## Volume per atom of crystals that contain zinc: selection of a candidate

Among 16 crystals that contain zinc, one with a volume per atom of 20.568 Å³ within 0.800 Å³ is sought. Each candidate is calculated separately using PBEsol in ABINIT 10.8.3. The mean atomic mass of each candidate is already known and is listed below.

```
candidate   structure  mean atomic mass (u)
Mg3ZnO4         P-6m2                 25.29
ZnCdTe2           R3m                108.25
Ba2ZnWO6        Fm-3m                 61.99
MgZn2TeS2        P3m1                 57.80
CdZnS2           P3m1                 60.48
MgZn3O4            Pm                 35.56
ZnO         rock salt                 40.69
ZnBeO2           C2/m                 26.60
MgZnO2           Fmm2                 30.42
ZnBeSn2As4        I-4                 76.44
Mg7ZnSe8         Cmmm                 54.21
HgZnTe2          P3m1                130.29
Zn3CdO4         P-43m                 46.57
Sr2ZnMoO6        I4/m                 43.26
ZnPbSeS          Pmm2                 95.90
ZnCdSeS        Pmc2_1                 72.21
```

For crystals that contain zinc, earlier results indicate that the volume per atom is mostly larger when the mean atomic mass is higher. This rule guided the next choice.

1. MgZn2TeS2 is calculated first. Its volume per atom is 23.190 Å³.
2. Too high a value calls for a lower mean atomic mass. The next candidate, Zn3CdO4 with 46.57 u, gives 12.708 Å³.
3. A straight line through the last two results puts the target at a mean atomic mass of about 54.99 u. Of the crystals left, Mg7ZnSe8 comes nearest, at 54.21 u, and gives 20.021 Å³.

This crystal is therefore the one that was looked for.